I looked for a crystal among 12 crystals of space group P3m1 with a density of 5.0 g/cm³, give or take 0.1 g/cm³. Each candidate was calculated in turn with LDA in SIESTA. Known mean atomic mass of the candidates:

```
candidate    mean atomic mass (u)
TiNb2CN2                       46
Cd3TeS2                        88
HgPbSeS                       130
W2Mo2Se7S                      95
Zn3Hg3Te5Se                   126
AlGa3SbAs3                     73
YScGaN3                        41
CuAuPd2                       118
Cu5AuBr6                       83
HfSn3Se6S2                     89
HfSi2GeSe8                     78
SiGe7                          67
```

Among crystals of space group P3m1, a higher mean atomic mass has mostly gone with a higher density in earlier results, so I let that guide which candidate to try. For Cu5AuBr6, the first one I calculated, the density is 6.2 g/cm³. Since the result is above the target, I picked AlGa3SbAs3, with a lower mean atomic mass of 73 u. Its result is 5.0 g/cm³. That matches the target of 5.0 g/cm³ within the tolerance, so this crystal is the one, found after two runs.